Data on crystals of space group I-4m2: selection by band gap

A crystal with a band gap of 3.00 eV, to within 0.10 eV, is to be found among 11 crystals of space group I-4m2. Each candidate is calculated in turn with PBE in Quantum ESPRESSO.

Earlier calculations provide the formation energy of every candidate. The values are shown below.

| candidate | formation energy (eV/atom) |
|---|---|
| HfTiSiGeO8 | −2.67 |
| Zn5Te3Se2 | −0.54 |
| NiPtSi | −0.59 |
| ZrNiMoSi2 | −0.49 |
| Hg5Te3Se2 | −0.16 |
| Cd5Se3S2 | −0.62 |
| Zn5TeSe4 | −0.64 |
| Sr2MnRePb4 | 0.16 |
| LaTaSi2O8 | −2.83 |
| SnBi2Te4 | −0.14 |
| Cd5Te3Se2 | −0.50 |

In the earlier results for crystals of space group I-4m2, the band gap was mostly smaller for crystals whose formation energy is higher. This trend guided the order in which candidates were examined.

The calculation for the first candidate, SnBi2Te4, yields 0.00 eV. The last value lies below the target. Moving to a lower formation energy, LaTaSi2O8 (−2.83 eV/atom) is calculated, and 3.01 eV is obtained. The target of 3.00 eV is matched within the tolerance by this crystal, and the search was closed after two runs.